**Finding the share of Sb replaced by P that gives ZnSnSb2 (I-42d) the wanted lattice parameter a**

We look for the share of Sb replaced by P that gives ZnSnSb2 (I-42d) a lattice parameter a of 8.7256 Å, within 0.0500 Å. Each run is an r2SCAN calculation in VASP. You can run the calculation at 0, 25, 50, 87.5 and 100 %, but at no other setting.

First we calculate at 0 %. This gives 8.9304 Å. Our first run took an end setting. The value came out too high. So we can only move in one direction. We try 50 % and get 8.4715 Å. A linear estimate from the last two runs gives about 22 %. The nearest setting available is 25 %. There we get 8.6974 Å. With 8.6974 Å at 25 %, the target is met. In total we made three runs.